### Setting the mean nearest-neighbour distance of Ti3AlN (Pm-3m) by varying the biaxial strain in the (001) plane

At which biaxial strain in the (001) plane does the mean nearest-neighbour distance of Ti3AlN (Pm-3m) reach 2.2372 Å, within 0.0008 Å? Runs with MACE-MPA-0 in MACE 0.3.16 answer this. Only the settings -0.75, 0, +0.75 and +1.5 % are available for calculation, and no values in between can be run.

The first run, at -0.75 %, gives 2.2236 Å.

It is known that stretching a crystal usually moves its atoms apart. Because the current value is too low, the next run used 0 % and obtained 2.2348 Å.

The last step went the right way but not far enough, so +1.5 % comes next. It gives 2.2391 Å.

By a straight line through the last two runs, the target lies at about +0.84 %. Taking the nearest setting, +0.75 %, the result is 2.2368 Å.

That result is within the tolerance, and the search stops after four runs.

Taken together, the runs form the sequence shown in the table below, from first to last.

```
strain (%)	mean nearest-neighbour distance (Å)
-0.75	2.2236
0	2.2348
1.5	2.2391
0.75	2.2368
```